At which share of Al replaced by Ga does the density of AlN (rock salt) reach 4.2 g/cm³? A deviation of 0.2 g/cm³ is allowed. The runs use MACE-MPA-0 in MACE 0.3.16. The settings at which a calculation may be performed are restricted to 0, 25, 50, 75 and 100 %.

A first calculation at 25 % gives 4.9 g/cm³. Too high so far. One point cannot show the trend. The next run is at 50 %, and it gives 5.7 g/cm³.

A straight line through the last two runs reaches the target at about 3 %. The nearest available setting is 0 %. It gives 4.1 g/cm³. The target is met within the tolerance. That ends the search after three runs.